## Selecting by band gap among crystals that contain gallium

Among 15 crystals that contain gallium, I wanted to find one with a band gap of 4.430 eV, allowing 0.070 eV. Rather than calculating all of them, I computed the band gap with r2SCAN in VASP 6.6.1 for one candidate after another.

From earlier calculations, the formation energy of each candidate is already known. I list these values in the following table.

```
candidate       structure  formation energy (eV/atom)
GaInBiAs              R3m                       -0.21
GaAgO2               P3m1                       -1.39
Al2GaIn2P5            R3m                       -0.52
YSc6GaN8              P-1                       -1.87
GaAgTeSe             P4mm                        0.09
Ga3BP2N2            P-4m2                       -0.40
BaGa3Au2            P-3m1                       -0.45
AlGaRh2           Heusler                       -0.95
Lu3GaO6                R3                       -3.36
GaInAg2O4            C2/m                       -1.33
AlGa6InSb8          F-43m                       -0.22
Ga2SbP               P3m1                       -0.27
Al2Ga4In2As5N3         Pm                       -0.33
Sc4AlGaIn2N8         Fmm2                       -1.21
Ga2In3P5            I-4m2                       -0.40
```

In earlier results for crystals that contain gallium, the formation energy and the band gap have mostly moved in opposite directions, a higher formation energy going with a smaller band gap. I follow this trend in picking the next candidate.

I began with BaGa3Au2, for which the band gap comes out as 0.000 eV.

Since the value falls short of the target, the next candidate should have a lower formation energy. I chose Lu3GaO6 (-3.36 eV/atom) and obtained 4.445 eV.

I thus arrive at Lu3GaO6, whose value of 4.445 eV meets the target of 4.430 eV.